We now seek, among 16 crystals that contain mercury, a crystal with a formation energy of -0.68 eV/atom, allowing 0.07 eV/atom. The formation energy is obtained with r2SCAN in the unnamed code for one candidate after another.

For each candidate, the mean nearest-neighbour distance is already known from previous calculations, and the table below gathers them.

| candidate | structure | mean nearest-neighbour distance (Å) |
|---|---|---|
| Cu2HgSnS4 | I-42m | 2.36 |
| MgCdHgSe3 | P3m1 | 2.62 |
| ZnCd3Hg2O6 | Cm | 2.11 |
| CaHgCl3 | R3c | 2.78 |
| MgHg2S3 | Imm2 | 2.49 |
| HgPtTeSe | P4/mmm | 2.80 |
| Zn3Hg2Se5 | Imm2 | 2.50 |
| Al2HgS4 | P-42m | 2.31 |
| HgZnTe2 | I-42d | 2.70 |
| TiHgPt2 | Heusler | 2.78 |
| Mg2ZnHgO4 | Amm2 | 1.99 |
| Cd2HgSe2S | I-4m2 | 2.61 |
| Hg2AsBr | R-3m | 2.87 |
| Hg2PBr | R-3m | 2.80 |
| Mg2Cd2HgTe3Se2 | C2 | 2.67 |
| Cd3HgTe4 | P-43m | 2.84 |

Earlier results for crystals that contain mercury show that those with a larger mean nearest-neighbour distance mostly have a higher formation energy. This guides the choice of the next candidate. We begin with Mg2ZnHgO4 and obtain -1.83 eV/atom. The result lies below the target. We therefore turn to a crystal with a larger mean nearest-neighbour distance, namely Cd2HgSe2S (2.61 Å), and obtain -0.60 eV/atom. This is too high, so the next candidate should have a smaller mean nearest-neighbour distance: Zn3Hg2Se5, with a mean nearest-neighbour distance of 2.50 Å. It gives -0.60 eV/atom. Since the value is too high, the next candidate is MgHg2S3, with a smaller mean nearest-neighbour distance of 2.49 Å. Its result is -0.70 eV/atom. The result meets the target of -0.68 eV/atom within the tolerance, and this crystal is the one sought.